For InAs (zinc blende), I searched for the strain along [001] under uniaxial stress that sets its uniaxial stress to -0.399 GPa, within 0.090 GPa, using PBEsol in ABINIT 10.8.3. I could only run the calculations at -2, -1, +1 and +2 %, so the answer has to come from those settings.

The first calculation, at +2 %, comes out at 0.966 GPa. So far the value was too high. It is well established that more stretching needs more tensile stress, so the next setting to try was +1 %, and it gave 0.461 GPa. Fitting a straight line to the last two runs points to about -0.7 %. The nearest setting, -1 %, gives -0.418 GPa. That result lies within the tolerance, so three runs were all it took.